Using PBE in CP2K, we searched for the share of Sb replaced by Se giving a lattice parameter a of 3.699 Å for TaNbSb2 (Imm2), to within 0.006 Å. The search was limited to the settings for which runs were possible, namely 0, 5.56, 10 and 25 %.

At 10 %, the first result was 3.717 Å. As the value was too high and the direction unclear, we made a second run at 0 %. The result was 3.740 Å. A linear estimate from the last two runs put the target near 17.8 %, so we ran at 25 %, the closest setting available. It gave 3.687 Å. The target of 3.699 Å fell between the results of two adjacent settings, 10 % and 25 %. Neither was within the tolerance, so the search found no setting. The closest result, 3.687 Å, came from 25 %. A linear estimate placed the target near 19.0 %.